At which biaxial strain in the (001) plane does the mean nearest-neighbour distance of Ru3PbO8 (Cmmm) reach 1.9387 Å, within 0.0006 Å? Calculations with LDA in VASP answer this. The available settings are limited to -1.5, -1, -0.5 and 0 %.

The first run, at 0 %, gives 1.9498 Å. It is known that stretching a crystal usually moves its atoms apart. The value so far being too high, -1 % was chosen next and gave 1.9423 Å. A linear estimate points to roughly -1.48 %, so the next run is at the nearest setting, -1.5 %. It gives 1.9385 Å. This lies within the tolerance of the target, so the search ends.